Tuning the Poisson's ratio of NbAlRu2 (Heusler) by varying the pressure

At which pressure does the Poisson's ratio of NbAlRu2 (Heusler) reach 0.288, within 0.001? Answered by PBEsol calculations in VASP. Runs are possible only at 0, 3, 6, 9 and 12 GPa.

First run at 0 GPa: 0.285. With the first run at an end of the range and its value too low, only one direction is left. Running 6 GPa gives 0.291. The last two points, joined by a straight line, give about 3.0 GPa. Closest available is 3 GPa, giving 0.288. That meets the target of 0.288 within tolerance after three runs. Search complete.

Each run made so far appears below, in the order it was made.

| pressure (GPa) | Poisson's ratio |
|---|---|
| 0 | 0.285 |
| 6 | 0.291 |
| 3 | 0.288 |